Here it is shown how the volume per atom can be found at which the pressure of W (Pm-3m) equals 8 GPa to within 2 GPa. Each run is a calculation with RPBE in the unnamed plane-wave code. Runs are restricted to a fixed set of settings, namely 17.122, 17.867, 18.611 and 20.1 Å³.

At 17.122 Å³, the first run gives 20 GPa. So far the result is too high. It is known that a smaller volume means a higher pressure. Accordingly, 17.867 Å³ is tried next, and 8 GPa is obtained. The result is close enough to the target, 8 GPa, and no further runs are needed. In total, two runs were made.